**Minimum direct gap of crystals that contain gallium and selection of a candidate**

This search concerns 11 crystals that contain gallium, of which one with a minimum direct gap within 0.030 eV of 0.330 eV is to be found. Each candidate is evaluated separately in VASP with PBE+rVV10L. These calculations start from structures relaxed with a different method, PBE+D3(BJ). The candidates and their previously known mean atomic masses are as follows.

```json
[
  {"candidate": "Ga2SeS", "structure": "R3m", "mean atomic mass (u)": 62.62},
  {"candidate": "GaTlS2", "structure": "P-6m2", "mean atomic mass (u)": 84.56},
  {"candidate": "Ga4TeSe3", "structure": "P2/m", "mean atomic mass (u)": 80.43},
  {"candidate": "Ga3InSe4", "structure": "P3m1", "mean atomic mass (u)": 79.98},
  {"candidate": "Ga2TeSe", "structure": "R3m", "mean atomic mass (u)": 86.50},
  {"candidate": "Ga4Se3S", "structure": "P3m1", "mean atomic mass (u)": 68.48},
  {"candidate": "GaInSe2", "structure": "Cm", "mean atomic mass (u)": 85.62},
  {"candidate": "Ga4TeSe3", "structure": "P3m1", "mean atomic mass (u)": 80.43},
  {"candidate": "GaInS2", "structure": "P-6m2", "mean atomic mass (u)": 62.17},
  {"candidate": "GaS", "structure": "P6_3/mmc", "mean atomic mass (u)": 50.89},
  {"candidate": "GaTe", "structure": "C2/m", "mean atomic mass (u)": 98.66}
]
```

The choice of candidates is guided by earlier results for crystals that contain gallium, in which a higher mean atomic mass mostly goes with a smaller minimum direct gap. A first calculation for GaInS2 gave a minimum direct gap of 1.005 eV. To bring the value down, the search moved to a higher mean atomic mass: Ga2TeSe, with 86.50 u, gave 0.268 eV. Joining the last two results by a straight line, the target corresponds to a mean atomic mass of approximately 84.45 u. The calculation for GaTlS2, the nearest remaining candidate at 84.56 u, gave 0.314 eV. With this result inside the tolerance, the search among the crystals was concluded after three runs.